The pressure at which Rb2Sn2I3Cl3 (Pmmm) has a density of 3.699 g/cm³ (tolerance 0.020 g/cm³) is determined from a series of PET-OMat-S calculations with UPET. Calculations are available only at 0, 0.5, 1 and 2 GPa.

Starting at 0 GPa, the value obtained is 3.513 g/cm³. It is known that pressure raises the density. As the value so far is too low, the search continued with 1 GPa. The result was 3.694 g/cm³. The deviation from the target 3.699 g/cm³ is within the tolerance, so the search stops here.